Which of 13 crystals that contain indium has a minimum direct gap of 2.83 eV, within 0.08 eV? The minimum direct gap is calculated with LDA in GPAW 26.7.0, one candidate at a time.

The volume per atom of each candidate, taken from earlier calculations, is listed below.

```
candidate,structure,volume per atom (Å³)
InTl2I3,Cmmm,33.21
LiInBr4,Cmmm,25.95
ScInN2,P4/mmm,11.54
LiInS2,P3m1,21.56
AlGaIn2O6,P-6m2,11.04
Zn3In2S6,P3m1,20.32
AlIn2Sb3,P3m1,31.55
In2SeS,P-6m2,26.43
Al2InSbP2,I-4m2,24.13
AlIn2As3,Imm2,25.46
Al3InN4,Pm,11.35
Al2GaInN4,P3m1,11.71
AlInO3,P6_3/mmc,10.63
```

The selection was guided by earlier results for crystals that contain indium, according to which those with a larger volume per atom mostly have a smaller minimum direct gap.

Al3InN4 is calculated first: 2.28 eV. Too low. Next is AlInO3, whose volume per atom is smaller (10.63 Å³). Result: 2.84 eV. This result meets the target of 2.83 eV, so the crystal sought has been found, after two runs.